The task here is to find the biaxial strain in the (0001) plane that brings the volume per atom of ZnCdHgS3 (P3m1) to 24.1 Å³, with a tolerance of 0.1 Å³. The answer comes from calculations with SevenNet-0 using SevenNet 0.13.0. Calculations are available only at the following settings: -3.6, -2.4, -1.2 and 0 %.

A first run at -3.6 % yields 23.4 Å³.

The value so far is too low. Since stretching a crystal usually gives it more volume, the next setting should lie on the side this indicates, so we try -1.2 %. It gives 24.1 Å³.

The result lies within the tolerance, so no further runs are needed.